To see where the bulk modulus of Si (diamond) comes to 67.42 GPa within 2.00 GPa, I varied the share of Si replaced by Ge and calculated each case with PET-OMat-S in UPET. Any run I do has to be at one of 0, 12.5, 62.5, 87.5 and 100 %, as no other settings are possible.

My first run, at 100 %, gave 55.52 GPa. The value from my first run was too low, and that run had used the last setting available in that direction. That left one side only, so I tried 87.5 % and got 58.17 GPa.

The last two runs, joined by a straight line, point to about 44 %. I went with 62.5 %, the closest I could do, which gave 68.79 GPa. Close enough to the target, so I stopped here.